Finding the strain along [001] under uniaxial stress that gives SiO2 (Pna2_1) a target band gap

I wanted to find the strain along [001] under uniaxial stress at which the band gap of SiO2 (Pna2_1) reaches 5.59 eV, within 0.01 eV, using PBEsol calculations in VASP 6.6.1. The available settings are limited to 0, +1.2, +2.4 and +3.6 %, and I have no runs at any other value.

Starting point: 0 %, result 5.66 eV. Because the first result was too high at the extreme setting, only one side of the range is left to search. I took +1.2 % next and obtained 5.64 eV. A straight line through the last two runs reaches the target at about +4.2 %. The nearest available setting is +3.6 %, which gave 5.54 eV. From a straight line through the last two runs I expected the target near +2.4 %. The run at +2.4 %, the nearest setting, gave 5.59 eV. The result lies within the tolerance of the target, so no further runs are needed.